### Search among crystals of space group P3m1 for a target elastic constant C11

Candidates are taken from 12 crystals of space group P3m1 and calculated one by one with UPET at the PET-OMat-S level, until one has an elastic constant C11 within 10.0 GPa of 627.0 GPa. The table lists the volume per atom of every candidate, taken from earlier calculations.

```
candidate    volume per atom (Å³)
GaBN2                         8.8
Zr2TiMoN4                    11.2
EuSiN2                       14.2
AlGa2Sb3                     30.1
Mg3CdO4                      13.4
MnCoPt2                      14.2
AlGa2As3                     23.7
Al2GaIn3Sb6                  33.3
CoNi4Cu2Pt                   11.9
GeSnPb2                      35.3
AlCuIr2                      13.9
V4WCN4                        9.1
```

In earlier results for crystals of space group P3m1, volume per atom and elastic constant C11 mostly move in opposite directions: a larger volume per atom means a lower elastic constant C11. This informs which candidate is tried.

First calculated: AlGa2Sb3, with an elastic constant C11 of 90.4 GPa.

Too low. Next candidate with a smaller volume per atom: V4WCN4 (9.1 Å³), result 627.6 GPa.

The result matches 627.0 GPa, so this crystal is the one sought. The search ends after two runs.